This page records a search for the biaxial strain in the (111) plane that brings the density of FeSi (P2_13) to 6.375 g/cm³ (tolerance 0.009 g/cm³), using PBE in Quantum ESPRESSO 7.5. I have -0.5, 0, +0.5 and +1 % to choose from when setting up runs, and nothing in between.

I started at 0 %, which gives 6.351 g/cm³.

The result so far is too low. Since stretching a crystal usually lowers its density, I moved to -0.5 %, which gives 6.397 g/cm³. The search ends without a match. The target of 6.375 g/cm³ lies between the results for -0.5 % and 0 %, which are neighbouring settings, but neither is within the tolerance. The closest is -0.5 %, with 6.397 g/cm³. A straight line between the two results reaches the target at about -0.26 %.